Among 10 crystals that contain titanium, we look for one whose minimum direct gap comes to 1.579 eV, with a tolerance of 0.070 eV. We compute the minimum direct gap candidate by candidate, using rVV10 in the unnamed code. The table below lists the formation energy for each candidate, taken from earlier calculations.

| candidate | structure | formation energy (eV/atom) |
|---|---|---|
| TiSnPb2O6 | P4mm | -2.02 |
| HfTi2Ge3O9 | P4mm | -2.40 |
| ZrTiS6 | Pm | -1.25 |
| Ba2TiSnO6 | P4/mmm | -2.86 |
| TiPtSe2S2 | P2/m | -0.77 |
| Ba3HfTi2O9 | Cmm2 | -3.42 |
| Ba3ZrTi2O9 | Cmm2 | -3.41 |
| Ba3Ti2SnO9 | Cmm2 | -3.03 |
| HfTiO6 | Pm | -2.39 |
| ZrTiP2Cl2 | Pm | -1.15 |

For crystals that contain titanium, earlier results link a higher formation energy to a smaller minimum direct gap in most cases, and this guides the choice.

We start with Ba3ZrTi2O9, whose minimum direct gap comes out at 2.375 eV. This is above the target, so we pick a crystal with a higher formation energy next: HfTi2Ge3O9, with a formation energy of -2.40 eV/atom. It gives 2.649 eV. Instead of approaching the target, the result for HfTi2Ge3O9 moves away from it. So the formation energy is only part of the picture, and we carry on. With the result above the target, we turn to a higher formation energy. The candidate ZrTiP2Cl2 has a formation energy of -1.15 eV/atom and gives 1.569 eV. The result falls within the tolerance, so this is the crystal the search is after.